The longitudinal speed of sound of crystals of four elements: locating a target value

Which of the 12 crystals of four elements has a longitudinal speed of sound of 5.036 km/s? A result within 0.200 km/s is accepted, and the longitudinal speed of sound is obtained for each candidate separately from PBEsol calculations in Quantum ESPRESSO 7.5.

Earlier calculations provide the mean nearest-neighbour distance for every candidate, as given in the following table.

| candidate | structure | mean nearest-neighbour distance (Å) |
|---|---|---|
| AlGaIn2O6 | P-6m2 | 1.96 |
| ZnCd2HgSe4 | P-4m2 | 2.57 |
| V4Co4SiGe3 | P-43m | 2.34 |
| CaHfSO2 | P4/mmm | 2.30 |
| RbSr2AsI2 | P-6m2 | 3.32 |
| LiZrAlPd | F-43m | 2.73 |
| HfSi2SnO8 | Immm | 1.84 |
| Cs2SnBr3Cl3 | Fmm2 | 2.79 |
| Cs2NaScF6 | Fm-3m | 2.28 |
| In2BAsP2 | I-4m2 | 2.33 |
| CaScGeH | P-6m2 | 2.36 |
| MgTiIn2N4 | P-6m2 | 2.07 |

Earlier results for crystals of four elements show a tendency for a larger mean nearest-neighbour distance to go with a lower longitudinal speed of sound, and this tendency guides the search.

A first calculation is made for AlGaIn2O6, giving 6.962 km/s. As the result is too high, CaScGeH is taken next, its mean nearest-neighbour distance of 2.36 Å being larger. The calculation gives 5.167 km/s. This crystal meets the target within the tolerance, and no further candidates are examined after two runs.